At which biaxial strain in the (001) plane does the strain normal to the plane of ZrTi3Si3Ge (Pm) reach 1.22 %? A deviation of 0.20 % is allowed. The runs use MACE-MPA-0 in MACE 0.3.16. The settings at which a calculation may be performed are restricted to -2.4, -1.2, +1.2 and +2.4 %.

The first result is -1.20 %. It comes from the run at +1.2 %. So far the result was too low. It is known that a crystal that is stretched in a plane usually gets thinner across it. That pointed to -2.4 % as the next setting. The run gave 2.54 %. The last two runs give a straight line. That line hits the target at roughly -1.1 %. So the next run is at -1.2 %. It yields 1.24 %. The target is 1.22 %, and this is within the tolerance. We stop here.